The task is to identify, from 14 crystals of four elements, a crystal whose volume per atom equals 17.8 Å³ within 0.5 Å³. I proceed candidate by candidate, calculating the volume per atom with LDA in SIESTA.

The table below gives the mean atomic mass of every candidate, which was known before the search began.

```
candidate,mean atomic mass (u)
NbWMo2S8 (P-6m2),60.4
Ga2In2AsP3 (R3m),67.1
Zn2Ga3InO8 (R-3m),41.6
Zr3Al3PdRh2 (P-62m),74.1
LiScBi2O7 (C2),52.9
InGaZnO4 (R3m),44.8
Hf2TaWC4 (C2/m),96.2
TiSnSe2S2 (P2/m),64.8
AlGa4As3N2 (R3m),55.9
MgZrNi2Sb2 (R3m),79.4
GaGe2BiSe5 (P3m1),91.0
LiInAuSn (F-43m),109.4
InCdSbS (R3m),95.3
Zr2Si3GeC4 (R3m),38.7
```

My choice is guided by earlier results for crystals of four elements, in which those with a higher mean atomic mass mostly also show a larger volume per atom.

The first candidate is Zr3Al3PdRh2, with a volume per atom of 16.7 Å³.

The result is below the target. Moving to a higher mean atomic mass, I took MgZrNi2Sb2, at 79.4 u, which gives 17.8 Å³.

The search is over: this is the crystal that meets the target of 17.8 Å³.